Screening crystals that contain cadmium for a wanted volume per atom

The question is which of 12 crystals that contain cadmium has a volume per atom of 24.9 Å³, within 0.3 Å³. The volume per atom is calculated for one candidate at a time with Stillinger-Weber in LAMMPS 22 Jul 2025. For each candidate, the known mean atomic mass is given in the following table.

```
candidate            mean atomic mass (u)
Cd5TeSe2S2 (I-4m2)                     91
Zn3Cd2Te4Se (Imm2)                    101
Cd5HgSeS5 (Cm)                         83
Cd4Te3S (Pmm2)                        108
ZnCd2HgSe2S2 (P3m1)                    89
CdHg2Te3 (P3m1)                       149
Cd5HgSe3S3 (P3m1)                      91
ZnCdHgTe3 (Cc)                        127
Zn2Cd2TeSeS2 (Pm)                      78
Zn3CdTe4 (Cm)                         102
Cd3HgTe2Se2 (P3m1)                    119
Cd3TeSeS (P3m1)                        96
```

Earlier results show that, for crystals that contain cadmium, those with a higher mean atomic mass mostly have a larger volume per atom. The choice of candidates follows this.

Starting with Cd5HgSeS5, the calculated volume per atom is 25.4 Å³.

Since the result is too high, I moved to a crystal with a lower mean atomic mass, namely Zn2Cd2TeSeS2 (78 u), which gives 25.1 Å³.

This crystal matches the target within tolerance, which ends the search.